**Finding the biaxial strain in the (100) plane that gives AlInSbAs (Pmm2) a chosen volume per atom**

At what biaxial strain in the (100) plane does the volume per atom of AlInSbAs (Pmm2) reach 28.9 Å³, to within 0.1 Å³? We answer this with calculations using PET-OMAD-S in UPET. Only the settings -3, -1.5, 0, +1.5 and +3 % are open to calculation, and no values in between can be tried.

The search opens with a run at 0 %, which gives 28.4 Å³. So far the value is too low. Physics gives a clear hint here: stretching a crystal usually gives it more volume. Following that hint, we move to +3 % and obtain 29.4 Å³. Drawing a straight line through the last two results, we expect the target at roughly +1.5 %. We run at +1.5 %, the closest available setting, and obtain 28.9 Å³. This result lies within the tolerance, which completes the search.